Using PBEsol in GPAW, I search for the pressure at which the lattice parameter a of Si2GeO6 (C222) equals 5.071 Å, within 0.005 Å. The settings at which I am able to carry out runs are 0, 2.5, 5, 7.5 and 10 GPa.

My first run is at 0 GPa. The result is 5.172 Å. My result is too high at this point. Since pressure usually shortens the lattice parameters, the next setting should be 5 GPa. It gives 5.110 Å. A linear estimate based on the last two runs gives about 8.1 GPa. Since 7.5 GPa is the nearest setting available, I run it and find 5.081 Å. I am moving the right way but have not arrived yet. The next run, at 10 GPa, gives 5.055 Å. Neither 7.5 GPa nor 10 GPa gives a result within the tolerance, although the target of 5.071 Å lies between them and no setting is available in between. The closest is 7.5 GPa with 5.081 Å. Interpolating linearly, I estimate that the target is reached at about 8.5 GPa.

The following table gives all of these runs in the order in which I made them.

```
pressure (GPa)  a (Å)
0               5.172
5               5.110
7.5             5.081
10              5.055
```